### Which share of Ta replaced by V gives TaC (rock salt) the wanted volume per atom

Problem: at which share of Ta replaced by V does the volume per atom of TaC (rock salt) reach 11.05 Å³, within 0.10 Å³? I answer this with PET-MAD-S 1.6 calculations in UPET 0.3.1. Only the following settings can be computed: 0, 33.3, 66.7 and 100 %.

At 33.3 % I obtain 10.43 Å³. The result falls short of the target. I do not yet know the direction, so I try 66.7 % next, giving 9.72 Å³.

I draw a straight line through the last two results. It meets the target near 4 %, so I run at 0 %, the closest setting, and get 11.10 Å³. With this I have met the target of 11.05 Å³ after three runs.